In this exercise, we look for the pressure at which NbB2 (P6/mmm) has a mean nearest-neighbour distance of 1.9931 Å, to within 0.0010 Å. The calculations use PBE in CP2K 2026.2. In this exercise, calculations are limited to 0, 2.5, 5 and 10 GPa.

The calculation at 5 GPa comes out at 2.0038 Å.

So far the value is too high. Since pressure usually brings the atoms closer together, the next run uses 10 GPa, which gives 1.9936 Å. This lies within the tolerance of the target, so no further runs are needed.